At what biaxial strain in the (0001) plane does KZnP (P6_3/mmc) reach a minimum direct gap of 0.848 eV, to within 0.001 eV? I run PBE calculations in VASP to answer that. The available runs cover -1, 0, +1 and +2 %, with nothing in between.

The first run, at 0 %, gives 0.844 eV.
That falls short of the target, but one run alone does not show which way to go. At +2 % I get 0.762 eV.
The last step goes the wrong way, so I try -1 %, on the other side. It gives 0.850 eV.
Although 0.848 eV falls between the results for the neighbouring settings -1 % and 0 %, neither of them comes within the tolerance, so the search ends without a match. Of the two, -1 % comes closest with 0.850 eV, and interpolating linearly between them puts the target near -0.7 %.